## Looking through crystals with the cubic perovskite structure for the right volume per atom

The question was which of 14 crystals with the cubic perovskite structure has a volume per atom of 17.658 Å³, within 0.800 Å³. I calculated the volume per atom one candidate at a time with PBE in VASP.

Below is the mean atomic mass of each candidate, which was known beforehand.

```
candidate,mean atomic mass (u)
KZnF3,32
GdAlO3,46
GaInO3,47
SrRuS3,57
MgTlH3,46
CaSnO3,41
TlHgCl3,102
RbNiF3,40
TiSnO3,43
CaNiH3,20
KCaF3,27
CsSnI3,126
TlSnF3,76
YFeTe3,106
```

The guide here was a trend from earlier results for crystals with the cubic perovskite structure, in which a higher mean atomic mass mostly comes with a larger volume per atom.

I started with CsSnI3, which gave 50.096 Å³. With the result too high, KCaF3 came next because of its lower mean atomic mass (27 u). It gave 18.001 Å³. That matches the target of 17.658 Å³, so the search among the crystals ended here after two runs.